Finding a wanted formation energy within crystals of the Cu3Au type

This search looked for a formation energy of -0.62 eV/atom, within 0.02 eV/atom, among 9 crystals of the Cu3Au type. The formation energy was computed candidate by candidate with TM in VASP.

Values of volume per atom for all candidates were available from earlier calculations and are tabulated below.

```
candidate,volume per atom (Å³)
Pd3Ru,14.38
FePd3,14.14
TaRu3,14.51
TaIr3,14.71
TaRh3,14.43
HfPd3,15.55
AlPd3,14.35
Pd3Sn,15.79
TaPt3,15.48
```

The choice of candidates followed a trend seen in earlier results for crystals of the Cu3Au type: where the volume per atom was larger, the formation energy was mostly lower.

The first candidate was AlPd3, with a calculated formation energy of -0.58 eV/atom.

Since the value exceeded the target, TaRh3 was chosen for its larger volume per atom of 14.43 Å³. Its result was -0.61 eV/atom.

This crystal met the target, so the search stopped here.